This section searches 10 crystals of space group P-6m2 that contain nitrogen for a band gap of 4.18 eV, within 0.09 eV. Calculations are done individually with GPAW 26.7.0, using LDA. All calculations used geometries relaxed beforehand with r2SCAN+rVV10. Candidates and their known mean atomic masses:

```
candidate  mean atomic mass (u)
B2PN                       16.7
BN                         12.4
AlBN2                      16.5
GaBN2                      27.1
GaN                        41.9
InBN2                      38.4
ZnSiN2                     30.4
Al2B2SbN3                  29.9
InB2N3                     29.7
ScBN2                      20.9
```

For crystals of space group P-6m2 that contain nitrogen, earlier results indicate that a higher mean atomic mass mostly goes with a smaller band gap. The next candidate is chosen on this basis.

1. Starting with Al2B2SbN3, the result is 0.00 eV.
2. The result falls short of the target. The next candidate has a lower mean atomic mass: BN (12.4 u), which gives 4.17 eV.

With this result the target of 4.18 eV is met. This is the crystal sought.